This entry tracks the search for the biaxial strain in the (001) plane that brings the volume per atom of NbCoSb (half-Heusler) to 16.757 Å³, within 0.030 Å³, using LDA calculations in GPAW. The available runs cover 0, +0.8, +1.6 and +2.4 %, and nothing in between or beyond.

We start at 0 %, which gives 16.663 Å³. The value so far is too low. Since stretching a crystal usually gives it more volume, the next setting to try is +0.8 %, which gives 16.825 Å³. Neither 0 % nor +0.8 % gives a result within the tolerance, although the target of 16.757 Å³ lies between them and no setting sits in between. The best available is +0.8 %, which gives 16.825 Å³. Drawing a straight line between the two results, the target would be reached at roughly +0.46 %.